Search over biaxial strain in its plane for a target ionisation energy in Sn2SeS (single layer)

For Sn2SeS (single layer), we vary the biaxial strain in its plane until the ionisation energy matches 4.410 eV within 0.010 eV. All runs use PBEsol in VASP 6.6.1. The available settings are limited to 0, +0.75, +1.5 and +2.25 %.

The search begins at 0 %, which gives 4.321 eV.

Because the first run already sits at the end of the available range and its result is too low, the search continues on the one remaining side with +1.5 %, which yields 4.505 eV.

From a straight line through the two most recent runs, the target lies at roughly +0.73 %. At +0.75 %, the closest available setting, we find 4.412 eV.

The search therefore ends after three runs, since the result falls within the tolerance.